# The biaxial strain in the (001) plane at which TiSi2O6 (C2) reaches a target density

The aim is to find the biaxial strain in the (001) plane at which the density of TiSi2O6 (C2) reaches 2.50 g/cm³, to within 0.01 g/cm³. This is determined from calculations with PBE in VASP 6.6.1. The settings open to calculation are limited to -3, -2, -1 and 0 %.

A first run at 0 % yields 2.40 g/cm³. At this stage the result is too low. It is known that stretching a crystal usually lowers its density, so the search moved to -1 %, which gave 2.44 g/cm³. This moved towards the target but fell short. A run further on, at -2 %, gives 2.49 g/cm³. As this is within the tolerance around the target, the search ends.